**Search of films that contain fluorine for a specified value of ionisation energy**

From a set of 12 films that contain fluorine, a crystal with an ionisation energy of 6.6 eV is sought, with a tolerance of 0.2 eV. The ionisation energy is computed for one candidate at a time using PBEsol in the unnamed code. The table below lists the previously calculated mean nearest-neighbour distance for each of the candidates.

```
candidate               crystal structure                     film  mean nearest-neighbour distance (Å)
Sr10N5Cl2F3(001)                        –  13 Å, Cl at the surface                               2.5554
Ca2SF2(11-20)                           –  10 Å, Ca at the surface                               2.3673
MgFeF4(100)                          Cmmm                    6.7 Å                               1.9620
Rb3Sr3Se2C3O7F3(11-20)                  –   8 Å, Se at the surface                               1.8869
K2NaAlF6(110)                       Fm-3m                    8.6 Å                               2.0240
Ca2PbF6(10-10)                      P-3m1                   10.3 Å                               2.2720
La2SeNF(110)                         C2/m                   15.1 Å                               2.4448
MnNiF6(11-20)                         R-3                    4.9 Å                               1.7934
CrF3(10-10)                          R-3c                    7.1 Å                               1.8333
LiCu2F5(001)                         Cmcm                    4.9 Å                               1.8728
Sr10Br2N5F3(001)                        –  13 Å, Br at the surface                               2.5701
LiAgF4(001)                        P2_1/c                    4.0 Å                               1.8703
```

Among films that contain fluorine, a larger mean nearest-neighbour distance has mostly been found together with a lower ionisation energy in earlier results, and the search is directed accordingly.

The first candidate is Ca2SF2(11-20), whose ionisation energy comes out as 4.6 eV.

The value lies below the target. The search therefore moves to K2NaAlF6(110), whose mean nearest-neighbour distance of 2.0240 Å is smaller, and obtains 7.5 eV.

As the result is too high, a candidate with a larger mean nearest-neighbour distance is taken next. For Ca2PbF6(10-10) (2.2720 Å), the calculation gives 6.7 eV.

The value agrees with the target of 6.6 eV within the tolerance, so this crystal is the one being looked for.